Finding the share of Fe replaced by Mg that gives FeO (rock salt) the wanted density of states near the Fermi level

I ran r2SCAN in GPAW 26.7.0 to find the share of Fe replaced by Mg at which FeO (rock salt) reaches a density of states near the Fermi level of 0.632 states/eV per atom. The tolerance was 0.020 states/eV per atom. At the moment the only settings I can compute are 0, 25, 50 and 75 %.

I started at 25 %. That gives 0.599 states/eV per atom. This is too low. I needed a second point to see the direction. At 50 % I get 0.498 states/eV per atom. That step went the wrong way. So I tried 0 %, on the other side. It gives 0.643 states/eV per atom. This is close enough to 0.632 states/eV per atom. The search ends after three runs. An interpolation between the runs places exactly 0.632 states/eV per atom near 6.2 %.